Finding the strain along [010] under uniaxial stress at which AlIn2Se3 (P1) reaches a target band gap

At which strain along [010] under uniaxial stress does the band gap of AlIn2Se3 (P1) reach 0.50 eV, within 0.01 eV? Calculations with LDA in Quantum ESPRESSO answer this. Before these calculations, all structures were relaxed with a different method, HSE06+D3. Runs can only be done at 0, +1.2, +2.4 and +3.6 %. Nothing in between is available.

The search begins at 0 %, with a result of 0.78 eV. With the first run at an extreme setting giving too high a value, there was only one way to go, and +1.2 % was run next, giving 0.69 eV.

A straight line through the last two runs reaches the target at about +3.7 %. The nearest available setting is +3.6 %, which gives 0.50 eV. That is close enough to the target of 0.50 eV, so the search stops here after three runs.

Each run described in this section is given in the table, ordered by when it was made.

<table>
<tr><th>strain (%)</th><th>band gap (eV)</th></tr>
<tr><td>0</td><td>0.78</td></tr>
<tr><td>1.2</td><td>0.69</td></tr>
<tr><td>3.6</td><td>0.50</td></tr>
</table>